## On the biaxial strain in the (010) plane required for a given minimum direct gap of Ga3InO6 (Cm)

The aim is to find the biaxial strain in the (010) plane at which the minimum direct gap of Ga3InO6 (Cm) equals 3.86 eV, within a tolerance of 0.01 eV. The calculations use B3LYP in the unnamed plane-wave code. The geometries were not optimised in this step, having previously been relaxed with PBE. The set of settings at which calculations were possible is limited to -3, -2, -1 and 0 %.

A first run is made at 0 %, giving 3.71 eV.
A value that is too low at an extreme setting leaves only one direction open. Accordingly, -2 % was examined next, and it gave 3.83 eV.
Although the previous step brought the value closer to the target, it did not go far enough. The next run is made further on, at -3 %, and yields 3.86 eV.
This value meets the target of 3.86 eV within the tolerance, so no further runs are required.